## Control of lattice parameter a in GeSiC2 (P3m1) by share of Ge replaced by Pb

We determine, with PBEsol calculations in the unnamed plane-wave code, the share of Ge replaced by Pb that brings the lattice parameter a of GeSiC2 (P3m1) to 3.150 Å within 0.010 Å. Calculations are available only at 0, 33.3, 66.7 and 100 %.

At 100 %, the first run yields 3.375 Å.

Settings on only one side remain after the first run, at an extreme setting, returned a value that is too high. Running 33.3 % next gives 3.223 Å.

From a linear estimate through the last two points, the target lies at about 1 %. The run at the nearest available setting, 0 %, gives 3.147 Å.

This run is within the tolerance, and the search concludes after three runs.